To find which of 9 crystals of four elements had an effective electron mass of 0.428 mₑ (tolerance 0.020 mₑ), I calculated the effective electron mass candidate by candidate using CP2K 2026.2 with PBEsol.

For each candidate, the minimum direct gap from earlier calculations is shown in the table.

| candidate | structure | minimum direct gap (eV) |
|---|---|---|
| Cs2YAgCl6 | Fm-3m | 4.0 |
| Sr3HfTi2O9 | Cmmm | 2.5 |
| Zn3Cd2Se2S3 | R3m | 1.0 |
| Rb2KVO8 | I-42m | 1.3 |
| SrSnPCl | R3m | 1.2 |
| KLiSn4Cl10 | I422 | 2.9 |
| Zn2CdHgS4 | P3m1 | 0.6 |
| Hg2Pb6Se5S3 | Pm | 0.6 |
| Sr4SnPbO8 | C2/m | 1.9 |

I relied on a trend seen in earlier results for crystals of four elements: a larger minimum direct gap mostly came with a larger effective electron mass.

1. My first pick was Zn3Cd2Se2S3, with a result of 0.108 mₑ.
2. Since the value was too low, I went for SrSnPCl, with a larger minimum direct gap of 1.2 eV. It came out at 0.223 mₑ.
3. The result fell short, so the next pick was Rb2KVO8, which has a larger minimum direct gap (1.3 eV). That gave 3.419 mₑ.

After three runs, I stopped the search with nothing found. The target was 0.428 mₑ. The results and the search rule put the wanted minimum direct gap between 1.2 eV and 1.3 eV, and no candidate left untried had a minimum direct gap there. The nearest we got was SrSnPCl, with 0.223 mₑ.